Here we look for a crystal with a Young's modulus of 49.75 GPa, within 7.00 GPa, among 8 crystals of space group Imm2. One candidate at a time is calculated with SevenNet-0+D3(BJ) using SevenNet.

Here is the formation energy of every candidate, taken from earlier calculations:

```
candidate  formation energy (eV/atom)
Mo2TeS3                        -0.842
Hf2SiSnO8                      -2.845
SrHf2PbO6                      -3.103
Zr2SiSnO8                      -2.715
Mg5SeS4                        -1.445
Be2HgSeS2                      -0.701
Zn5SeS4                        -0.830
Ti2SiSnO8                      -2.611
```

Since earlier results for crystals of space group Imm2 show that a higher formation energy mostly comes with a lower Young's modulus, the formation energy gives us a hint about where to look.

1. To start, we calculate SrHf2PbO6 and obtain 203.77 GPa.
2. The value lies above the target. A crystal with a higher formation energy is therefore next: Mg5SeS4, whose formation energy is -1.445 eV/atom. It gives 54.18 GPa.

Here we have found the crystal we wanted, after two runs.